Which of 10 crystals of three elements has a maximum zone-centre phonon frequency without LO shift of 299.8 cm⁻¹, within 20.0 cm⁻¹? We calculate the maximum zone-centre phonon frequency without LO shift with MACE-MPA-0 in MACE, one candidate at a time. From earlier calculations, we already know the volume per atom of each candidate. The table below lists these values.

```
candidate         volume per atom (Å³)
Zr7C3N4 (C2/m)                  12.544
Ni3Au3Sn2 (Pm)                  16.247
IrRu3O8 (Cmmm)                  10.995
Pt3SiGe (Cmcm)                  15.908
GeTe4C (Cc)                     33.172
Pb4Bi2O (I4/mmm)                29.993
LiSbSe2 (P3m1)                  29.518
Zr3Ge3N8 (R3)                   12.987
ZrNb2H4 (I4_1/a)                 9.847
Zn2AgAu (P4/mmm)                16.080
```

For crystals of three elements, earlier results point to an opposite trend: a larger volume per atom mostly means a lower maximum zone-centre phonon frequency without LO shift. That trend guides our choice.

The search opens with Ni3Au3Sn2, whose calculated maximum zone-centre phonon frequency without LO shift is 195.1 cm⁻¹. The value lies below the target, so we turn to Zr3Ge3N8, whose volume per atom of 12.987 Å³ is smaller. It comes out at 631.6 cm⁻¹. A straight line through the last two results puts the target at a volume per atom of about 15.465 Å³. Of the candidates left, Pt3SiGe comes nearest (15.908 Å³), and it gives 287.1 cm⁻¹. That does it: Pt3SiGe gives 287.1 cm⁻¹, close enough to 299.8 cm⁻¹, and we needed three runs.